Adjusting the strain along [0001] under uniaxial stress to obtain a chosen volume per atom for InP (wurtzite)

This part of the report searches for the strain along [0001] under uniaxial stress that gives InP (wurtzite) a volume per atom of 26.463 Å³, within 0.040 Å³, based on calculations with PBE in the unnamed plane-wave code. Only the settings 0, +1.5, +3 and +4.5 % were available for the runs.

The first run, at +3 %, gives 26.929 Å³.

Physics gives a clear hint here: stretching a crystal usually gives it more volume. With the value too high, the next setting to try was +1.5 %, and it produced 26.685 Å³.

From a linear estimate based on the last two runs, the target should be reached at about +0.1 %. Running at the nearest available setting, 0 %, gives 26.446 Å³.

This meets the target of 26.463 Å³ within the tolerance, which brought the search to an end.